The biaxial strain in the (001) plane at which ZrHfN2 (C2/m) reaches a target in-plane stress

The task is to set the biaxial strain in the (001) plane so that the in-plane stress of ZrHfN2 (C2/m) is 2.172 GPa, give or take 0.400 GPa. We use PET-OMAD-S calculations in UPET 0.3.1. The runs are limited to -1, -0.5, +0.5 and +1 %.

The first run is at +1 %. It gives 4.343 GPa. It is known that more stretching needs more tensile stress. The current value is too high, so the next setting was +0.5 %. This run gave 2.241 GPa. With +0.5 % we get 2.241 GPa, which meets the target. The search is finished after two runs.